Among 9 crystals that contain chlorine, the task is to find one with an effective electron mass of 0.454 mₑ, within 0.020 mₑ. The effective electron mass is calculated with r2SCAN+D3(BJ) in GPAW, one candidate at a time. The structures used here come from an earlier relaxation with PBEsol. Earlier calculations give the band gap of each candidate, as listed below.

| candidate | structure | band gap (eV) |
|---|---|---|
| Cu4I3Cl | P-43m | 1.415 |
| Cs2Ge2Br3Cl3 | Cm | 0.968 |
| BaSrCl4 | P4/mmm | 5.639 |
| K4BrCl3 | Pm-3m | 5.649 |
| K2BrCl | P4/mmm | 5.440 |
| Cu4BrCl3 | P3m1 | 1.017 |
| CsKInAgCl6 | F-43m | 1.422 |
| K4Br3Cl | Pm-3m | 5.287 |
| SrCl2 | fluorite | 5.989 |

In earlier results for crystals that contain chlorine, the band gap and the effective electron mass mostly rise together, so that a larger band gap tends to mean a larger effective electron mass. The candidates are picked with this in mind.

Starting with BaSrCl4, the calculated effective electron mass is 0.724 mₑ.

The result is above the target. We therefore move to a crystal with a smaller band gap, namely CsKInAgCl6 (1.422 eV), which gives 0.296 mₑ.

That is too low. A candidate with a larger band gap is needed, so K4Br3Cl (5.287 eV) comes next and gives 0.401 mₑ.

The result is below the target. We therefore move to a crystal with a larger band gap, namely K2BrCl (5.440 eV), which gives 0.415 mₑ.

After four runs, the search ends without a match. The results so far, together with the rule that guided the search, place the wanted crystal at a band gap between 5.440 eV and 5.639 eV. None of the remaining candidates falls in that range. The closest result was that of K2BrCl, at 0.415 mₑ.